At which strain along [001] under uniaxial stress does the maximum zone-centre phonon frequency without LO shift of LuVO4 (I4_1/amd) come to 915.23 cm⁻¹, within a tolerance of 0.60 cm⁻¹? Calculations with r2SCAN, carried out in the unnamed plane-wave code, are used to answer this. Runs were possible at -1.2, 0, +1.2 and +2.4 % only, and the discussion below is confined to these settings.

At -1.2 %, the initial calculation yields a value of 926.61 cm⁻¹. The value obtained at the extreme setting used first is too high. This leaves only the settings on one side to be examined, beginning with 0 %, for which the calculation gives 922.49 cm⁻¹. Drawing a straight line through the two most recent results, the target would be met at approximately +2.1 %. The calculation is therefore made at +2.4 %, the nearest available setting, and gives 915.48 cm⁻¹. The result agrees with the target of 915.23 cm⁻¹ to within the tolerance, so no further runs are required.